The aim is to find the pressure for which PdTe2 (CdI2 type) has a lattice parameter a of 4.06 Å, with a tolerance of 0.01 Å. Each run is a calculation with PBE in VASP 6.6.1. Keep in mind that runs exist for 0, 1.5, 3 and 6 GPa only.

We start at 0 GPa, which gives 4.10 Å. The value so far is too high. Since pressure usually shortens the lattice parameters, the next run moves to 1.5 GPa, which gives 4.08 Å. A straight line through the last two runs reaches the target at about 3.0 GPa. The nearest setting available is 3 GPa, which gives 4.06 Å. Since this is within the tolerance, the search is complete.